The task is to identify which of 17 crystals that contain germanium has a mean nearest-neighbour distance of 2.13 Å within 0.04 Å. Candidates are calculated one after another with LDA, using SIESTA 5.4.2. The table below summarizes the mean atomic mass of each candidate, which does not need to be calculated.

\begin{tabular}{lrr}
\hline
candidate & structure & mean atomic mass (u) \\
\hline
Pd2GeSn & Pmn2\_1 & 101.05 \\
Ti3VSi3Ge & Pm & 43.93 \\
Cs5RbAu2Ge8 & Pm & 107.81 \\
Ti3Ge2SnC2 & P3m1 & 53.95 \\
GeBi2Te2S2 & R3m & 115.70 \\
ZrGe2 & Cmcm & 78.83 \\
Si6Ge5C & P31m & 45.31 \\
Ca2GeSnF8 & P4mm & 35.29 \\
Ti2NbGe6 & C222 & 69.38 \\
Li2ZnGe & F-43m & 37.97 \\
GeSnO4 & Cmmm & 42.56 \\
W3Si4Ge2 & Cm & 89.90 \\
Mg2SiGeAs4 & I-4 & 56.13 \\
NiGe & Pnma & 65.66 \\
NaAlGe & half-Heusler & 40.87 \\
VSiGe & F222 & 50.55 \\
Zr2Si3GeN8 & C2/m & 32.24 \\
\hline
\end{tabular}

Earlier results for crystals that contain germanium show that those with a higher mean atomic mass mostly have a larger mean nearest-neighbour distance. This was used to guide the choice of candidates.

Starting with Cs5RbAu2Ge8, a value of 2.90 Å is obtained. With the result above the target, Li2ZnGe is selected next for its lower mean atomic mass of 37.97 u. This yields 2.59 Å. A crystal with a lower mean atomic mass is required because the result lies above the target. Zr2Si3GeN8, with a mean atomic mass of 32.24 u, is calculated next and gives 1.87 Å. From a linear estimate, a mean atomic mass of about 34.31 u is expected to give the target. The calculation is therefore performed for Ca2GeSnF8 (35.29 u), the closest remaining candidate, giving 2.15 Å. As this value lies within the tolerance of the target, the search among the crystals was concluded with this candidate.